### Maximum instantaneous d-shell moment of crystals of four elements: screening for a target value

A crystal with a maximum instantaneous d-shell moment of 3.156 μB (tolerance 0.100 μB) is sought among 10 crystals of four elements. Each candidate is calculated in turn, using PBEsol+DMFT in w2dynamics. The calculations used structures previously relaxed with HSE06. The DMFT results are for the paramagnetic state at 600 K. From earlier calculations, the maximum lasting d-shell moment is available for every candidate. These values are tabulated below.

```
candidate          max. lasting moment of a d shell (μB)
NaFeSb2O6 (R3)                                      4.71
Mg2HfTiO6 (R3)                                      0.00
ZrMnIrSi (F-43m)                                    0.10
NaFeAs2O6 (R3)                                      4.69
CaNbNO2 (P4mm)                                      0.05
SrNbNO2 (P4mm)                                      0.00
Ba2RuBiO6 (Fm-3m)                                   2.47
Ba2LuRuO6 (Fm-3m)                                   2.35
Ba2AlRuO6 (Fm-3m)                                   2.30
Ca2LuRuO6 (C2/m)                                    2.38
```

Previous results show that, for crystals of four elements, the maximum lasting d-shell moments and maximum instantaneous d-shell moments mostly rise together: a larger maximum lasting d-shell moment goes with a larger maximum instantaneous d-shell moment. The choice was made accordingly. The first candidate is ZrMnIrSi. Its maximum instantaneous d-shell moment comes out as 1.739 μB. Since the result is too low, Ba2LuRuO6 follows, its maximum lasting d-shell moment being larger at 2.35 μB. It gives 2.664 μB. To raise the value, Ca2LuRuO6 is calculated (maximum lasting d-shell moment 2.38 μB, larger): 2.692 μB. The value falls short of the target. A larger maximum lasting d-shell moment is chosen, that of NaFeAs2O6 (4.69 μB), giving 4.722 μB. Linear estimate: maximum lasting d-shell moment about 2.91 μB. The closest remaining candidate is Ba2RuBiO6, at 2.47 μB. Result: 2.775 μB. Result after five runs: the interval from 2.47 μB to 4.69 μB is indicated for the maximum lasting d-shell moment, but no candidate left untried lies inside it. The nearest value was 2.775 μB, found for Ba2RuBiO6. The search is recorded as ending without a match.